This entry records a search for the share of Sc replaced by Y at which CuScO2 (R-3m) attains a band gap of 3.629 eV to within 0.010 eV, using G0W0@r2SCAN in VASP. Structural relaxation was done separately, with HSE06, prior to the calculations reported here. Calculations for this entry are available only at 0, 33.3, 66.7 and 100 %.

The first run, at 0 %, gives 3.433 eV. The opening run sat at the end of the available range and fell short of the target. Only one direction is left to try, so 33.3 % follows, with a result of 3.473 eV.

The direction is right but the distance too short. At 66.7 %, further along, the value comes out at 3.545 eV. Still short of the target after a step in the right direction, the next run goes on to 100 % and gives 3.624 eV. The value is close enough to the target of 3.629 eV, which ends the search after four runs.